The question for ZnPbTe2 (I4/mcm) is at which pressure its lattice parameter a reaches 7.993 Å, within 0.030 Å. I am answering it with PBE calculations in VASP. My runs are restricted to 0, 2, 4 and 8 GPa.

At 0 GPa I get 8.052 Å. The value so far was too high. Since pressure usually shortens the lattice parameters, I moved to 2 GPa, on the side this points to, and obtained 7.917 Å. I end this search without a setting that fits. The results for the neighbouring settings 0 GPa and 2 GPa lie on either side of 7.993 Å, yet both fall outside the tolerance. I report 0 GPa as the closest, with 8.052 Å, and note that a straight line between the two results would reach the target at about 0.9 GPa.